For PtGe (Pnma), the share of Pt replaced by Pd is sought at which the lattice parameter b comes to 3.657 Å (within 0.008 Å). The runs use PBEsol in VASP. Runs are possible only at the following settings: 0, 25, 50, 75 and 100 %.

Starting at 75 %, the result is 3.617 Å.

This is too low, and one run does not show which way to go. A second run at 100 % gives 3.532 Å.

The change moved away from the target, so the next run is on the other side, at 50 %. It gives 3.653 Å.

The result is close enough to 3.657 Å, and the search is complete after three runs.

Every run made so far is collected below, earliest first.

```
share replaced (%)  b (Å)
75                  3.617
100                 3.532
50                  3.653
```